This search looks among 12 films that contain silicon for an ionisation energy of 6.212 eV, within 0.100 eV, calculating one candidate at a time with HSE06@PBE in GPAW. The crystal structures had been relaxed with PBE before these calculations.

From earlier calculations, the band gap is known for every candidate:

| candidate | crystal structure | film | band gap (eV) |
|---|---|---|---|
| Si2CN4(100) | Aea2 | 11.1 Å | 5.1 |
| SiSn(110) | zinc blende | 8.6 Å, H-capped | 1.8 |
| Si2Ge3Sn(100) | Pmn2_1 | 6.2 Å, H-capped | 2.1 |
| Si4Cl(111) | – | 13 Å, H-capped, Cl at the surface | 1.5 |
| SiGe2(100) | C2/m | 6.0 Å, H-capped | 2.1 |
| Si7Ge(010) | Cmm2 | 9.5 Å, H-capped | 1.3 |
| MgSiO3(100) | C2/m | 6.3 Å | 6.6 |
| Si5Ge(100) | Imm2 | 3.9 Å, H-capped | 2.9 |
| Si4GeSn(100) | Imm2 | 6.0 Å, H-capped | 1.8 |
| SiGeN2O(100) | P2_1 | 19.3 Å | 4.3 |
| Si2Ge(001) | C2/m | 11.5 Å, H-capped | 1.6 |
| SiGe2Sn3C6(010) | Cm | 15.3 Å | 1.2 |

For films that contain silicon, earlier results indicate that the ionisation energy is mostly higher where the band gap is larger, which informs the choice of candidate.

First, MgSiO3(100) is calculated, giving 9.100 eV. Since the result is too high, Si5Ge(100) is chosen for its smaller band gap (2.9 eV). It gives 5.524 eV. Since the result is too low, SiGeN2O(100) is chosen for its larger band gap (4.3 eV). It gives 7.771 eV. Across three runs, the search did not find the wanted crystal. Going by the results and the guiding rule, its band gap ought to be between 2.9 eV and 4.3 eV. None of the untried candidates is in that range. The closest result came from Si5Ge(100), at 5.524 eV.